Screening crystals of space group I4/mmm that contain germanium for a target Grüneisen parameter

This page tracks a search through 9 crystals of space group I4/mmm that contain germanium for a Grüneisen parameter of 1.627 within 0.030, with each candidate calculated separately in UPET 0.3.1 at the PET-OMAD-S level.

The table below collects the Debye temperature for every candidate, taken from earlier calculations.

```
candidate  elastic Debye temperature (K)
SrAg2Ge2                             259
CaPd2Ge2                             256
CaRh2Ge2                             341
YRu2Ge2                              334
SrCd2Ge2                             191
CaCo2Ge2                             413
CaNi2Ge2                             324
CaRu2Ge2                             339
MoGe2                                501
```

Among crystals of space group I4/mmm that contain germanium, a higher Debye temperature has mostly gone together with a smaller Grüneisen parameter in earlier results. We use this to choose the next candidate. A first calculation for CaCo2Ge2 gives a Grüneisen parameter of 1.473. Below target. The next choice is CaRu2Ge2, with a lower Debye temperature of 339 K. Its result is 1.608. This crystal therefore fulfils the search, which ends after two runs.